### Biaxial strain in its plane required for a given maximum zone-centre phonon frequency without LO shift of GaSe (single layer)

This section determines the biaxial strain in its plane for which the maximum zone-centre phonon frequency without LO shift of GaSe (single layer) is 287.37 cm⁻¹ within 0.50 cm⁻¹. All runs use PBE in VASP. Runs are available at -0.8, 0, +0.8 and +1.6 % and at no intermediate or further settings.

The first run, at -0.8 %, gives 297.45 cm⁻¹. The first run used a setting at one end of the available range, and the result was too high. Only settings on one side are therefore left, and 0 % was run next. It gave 294.21 cm⁻¹.

From the last two runs, a linear estimate gives roughly +1.69 %. The next run is therefore at +1.6 %, the nearest possible setting, and gives 287.65 cm⁻¹. This is sufficiently close to the target of 287.37 cm⁻¹, so the search ends after three runs.

All runs described above are summarised in the following table in chronological order.

```
strain (%)  max. phonon at Γ, no LO shift (cm⁻¹)
-0.8                                      297.45
0                                         294.21
1.6                                       287.65
```